A search of crystals that contain lithium for a specified band gap

Which of 10 crystals that contain lithium has a band gap of 3.0 eV, within 0.1 eV? We calculated the band gap with LDA in VASP 6.6.1, one candidate at a time. The following table gives the formation energy of the candidates, taken from earlier calculations.

| candidate | structure | formation energy (eV/atom) |
|---|---|---|
| Li2NbSbO6 | R-3 | −2.495 |
| LiAsI4 | C2/m | −0.886 |
| Li8SnO6 | P6_3cm | −2.111 |
| LiAlO2 | P6_3/mmc | −2.890 |
| Li2TaSbN4 | C2/m | −0.706 |
| LiNiBC | P4/nmm | 0.536 |
| LiS3N | R-3c | −0.215 |
| Rb2LiBiCl6 | P4/mmm | −1.674 |
| LiLaSb2O7 | I-4m2 | −2.266 |
| LiGaInPt | F-43m | −0.576 |

Earlier results establish a tendency within crystals that contain lithium: those with a higher formation energy mostly have a smaller band gap. The candidates were chosen with this in mind.

We began with LiNiBC, for which the band gap is 0.0 eV. The value lies below the target. The next candidate, Rb2LiBiCl6, has a lower formation energy of −1.674 eV/atom and gives 1.3 eV. To raise the result, we selected a crystal with a lower formation energy: LiAlO2, at −2.890 eV/atom. Its calculation yields 4.1 eV. Linear estimation from the two most recent results points to a formation energy of about −2.412 eV/atom. Among the remaining crystals, Li2NbSbO6, with −2.495 eV/atom, is closest and gave 2.9 eV. This crystal thus satisfies the target of 3.0 eV within the tolerance and is the one sought.